Matching a wanted band gap within crystals that contain oxygen

Which of 10 crystals that contain oxygen has a band gap of 3.9 eV, within 0.1 eV? The band gap is calculated with HSE06@PBE in GPAW 26.7.0, one candidate at a time. Before these calculations, each structure was relaxed with r2SCAN.

The table gives the mean atomic mass, already known, for every candidate.

\begin{tabular}{lrr}
\hline
candidate & structure & mean atomic mass (u) \\
\hline
LaIn4Bi3O12 & Pm & 70.86 \\
Y2O3 & Ia-3 & 45.16 \\
LuYO3 & P6\_3/mmc & 62.37 \\
ZrHf2O6 & C222 & 60.47 \\
AlPO4 & C222\_1 & 20.33 \\
GeC3O8 & C2 & 19.72 \\
Nb2Pb4O9 & P-3m1 & 77.24 \\
BaSr3Zr2O8 & Amm2 & 50.76 \\
LiGaO2 & I4\_1/amd & 27.17 \\
ZrO2 & Pbca & 41.07 \\
\hline
\end{tabular}

The choice is guided by earlier results for crystals that contain oxygen: where the mean atomic mass is higher, the band gap is mostly smaller.

LuYO3 comes first and gives 4.8 eV.

Too high. Next is Nb2Pb4O9, whose mean atomic mass is higher at 77.24 u, giving 3.5 eV.

A straight line through the last two points calls for a mean atomic mass of about 72.66 u. LaIn4Bi3O12, whose mean atomic mass is 70.86 u, comes nearest and gives 3.9 eV.

With the result inside the tolerance of the target, this crystal is the one sought. The search took three runs.